The aim is to find, among 13 crystals with the wurtzite structure, one with a band gap of 0.50 eV to within 0.08 eV. Each candidate is calculated in turn with PBE in SIESTA. Structures used here come from earlier relaxations with PBEsol.

The mean atomic masses of the candidates, known in advance, are:

```
candidate  mean atomic mass (u)
SiGe                       50.4
InAs                       94.9
TaAs                      127.9
CdTe                      120.0
TaP                       106.0
AlAs                       51.0
GaN                        41.9
CuH                        32.3
GeSn                       95.7
BN                         12.4
TaN                        97.5
GaAs                       72.3
WN                         98.9
```

Candidates are chosen using a trend seen in earlier results for crystals with the wurtzite structure. Those with a higher mean atomic mass mostly show a smaller band gap. Starting with InAs, we obtain 0.00 eV. Since the value is below the target, we turn to GaAs, with a lower mean atomic mass of 72.3 u. It returns 0.50 eV. This crystal falls within the tolerance and is therefore the match. The search took two runs.